**ZrCoN2Cl (F222): maximum atomic spin moment against biaxial strain in the (001) plane**

At which biaxial strain in the (001) plane does the maximum atomic spin moment of ZrCoN2Cl (F222) reach 1.935 μB, to within 0.006 μB? Calculations with PBEsol in VASP answer this. The choice is restricted to 0, +1.2, +2.4 and +3.6 %.

First run at 0 %: the result is 1.809 μB.

The first run used the setting at one end of the range, and its value was too low. Only settings on one side remain, so +2.4 % is next. It gives 1.900 μB.

Drawing a straight line through the last two results puts the target near +3.3 %. At +3.6 %, the nearest available, the value is 1.936 μB.

The result is within the tolerance. The search is complete after three runs.